The goal is a crystal with an ionisation energy of 7.053 eV. A deviation of up to 0.100 eV is accepted. There are 9 films that contain oxygen to choose from. We calculate them one by one with PBEsol in Quantum ESPRESSO 7.5.

The following table lists the mean nearest-neighbour distance of the candidates. All values come from earlier calculations.

```
candidate      crystal structure                    film  mean nearest-neighbour distance (Å)
LaClO(100)                P4/nmm                   6.1 Å                               2.5309
ScInO3(11-20)               P3m1                   6.7 Å                               2.0365
HfTiO4(010)               P2_1/m                   3.8 Å                               1.8547
YAlO3(11-20)                R-3c                   5.3 Å                               1.9129
NbGaO4(001)                 C2/m                  18.9 Å                               1.8847
MgZnO2(110)               P4/mmm                   6.4 Å                               2.1083
GeO2(100)                      –  11 Å, O at the surface                               1.8584
Bi2TeO2(101)              I4/mmm                   3.8 Å                               2.3152
Sr2ZnWO6(010)             P2_1/c                   8.4 Å                               1.9754
```

Among films that contain oxygen, earlier results link a larger mean nearest-neighbour distance to a lower ionisation energy in most cases. This guides the search.

The search begins with ScInO3(11-20), which gives an ionisation energy of 5.255 eV. The result is too low. We turn to a smaller mean nearest-neighbour distance and choose HfTiO4(010) (1.8547 Å). It yields 7.623 eV. The last two results suggest, on a straight line, a mean nearest-neighbour distance of about 1.8985 Å. So NbGaO4(001) comes next, with 1.8847 Å. It gives 6.984 eV. This crystal meets the target of 7.053 eV. No more candidates need testing.